## Screening of crystals of space group Cm for a target maximum zone-centre phonon frequency without LO shift

To identify which of 9 crystals of space group Cm reaches a maximum zone-centre phonon frequency without LO shift of 698 cm⁻¹ within 20 cm⁻¹, the maximum zone-centre phonon frequency without LO shift is calculated candidate by candidate with SevenNet-l3i5 as implemented in SevenNet.

The bulk modulus of each candidate, known from earlier calculations, is listed in the following table.

```json
[
  {"candidate": "AlGaIn3P5", "bulk modulus (GPa)": 61},
  {"candidate": "TiTa2NbC4", "bulk modulus (GPa)": 298},
  {"candidate": "Ta2Nb4Se15", "bulk modulus (GPa)": 39},
  {"candidate": "Cd2Hg2SeS3", "bulk modulus (GPa)": 50},
  {"candidate": "AlGaIn3As5", "bulk modulus (GPa)": 54},
  {"candidate": "Ni3AgSn2Sb", "bulk modulus (GPa)": 92},
  {"candidate": "InB4Sb5", "bulk modulus (GPa)": 64},
  {"candidate": "AlGaIn3N5", "bulk modulus (GPa)": 145},
  {"candidate": "AlGa4InN6", "bulk modulus (GPa)": 166}
]
```

Earlier results for crystals of space group Cm show that those with a higher bulk modulus mostly have a higher maximum zone-centre phonon frequency without LO shift. This trend was used to guide the choice of candidates.

1. A value of 262 cm⁻¹ is found for the first candidate, Cd2Hg2SeS3.
2. The result lies below the target. Accordingly, TiTa2NbC4, whose bulk modulus of 298 GPa is higher, is calculated next and gives 688 cm⁻¹.

This crystal is therefore the one that was sought, and the search was concluded after two runs.